## Which of the crystals of space group I-4 has the band gap we are after?

Here we search for a band gap of 0.7 eV, within 0.1 eV, among 13 crystals of space group I-4. Candidates are calculated one at a time with r2SCAN in VASP. The atomic positions and cell shapes were relaxed with PBEsol first. For every candidate, the mean atomic mass is known in advance. Here are the values:

```json
[
  {"candidate": "BaCaMo2O8", "mean atomic mass (u)": 41},
  {"candidate": "Zr2HfSnSe8", "mean atomic mass (u)": 93},
  {"candidate": "Cu2HgSnS4", "mean atomic mass (u)": 72},
  {"candidate": "SiGeSn2O8", "mean atomic mass (u)": 39},
  {"candidate": "Cu2HgSnTe4", "mean atomic mass (u)": 120},
  {"candidate": "BaSrTiSnO6", "mean atomic mass (u)": 49},
  {"candidate": "Zr2NbSiO8", "mean atomic mass (u)": 36},
  {"candidate": "SrCaScVO6", "mean atomic mass (u)": 32},
  {"candidate": "ZrZnCuAgSe4", "mean atomic mass (u)": 80},
  {"candidate": "BPSe4", "mean atomic mass (u)": 60},
  {"candidate": "Cu2HgSnSe4", "mean atomic mass (u)": 95},
  {"candidate": "Al2CuAgSe4", "mean atomic mass (u)": 68},
  {"candidate": "GaInCdSe4", "mean atomic mass (u)": 88}
]
```

For crystals of space group I-4, a higher mean atomic mass mostly goes with a smaller band gap, according to earlier results. This helps us decide which candidate to try. We start with BaSrTiSnO6. Its band gap is 3.5 eV. The value is too high, so we choose Cu2HgSnSe4, which has a higher mean atomic mass of 95 u. The calculation gives 0.0 eV. A linear estimate gives a mean atomic mass of about 86 u for the target. The nearest remaining candidate is GaInCdSe4 (88 u), which gives 1.6 eV. The last two results, joined by a straight line, point to a mean atomic mass of about 92 u. Among those left, Zr2HfSnSe8 is closest at 93 u. It gives 0.7 eV. That meets the target of 0.7 eV within the tolerance, so this is the crystal we wanted.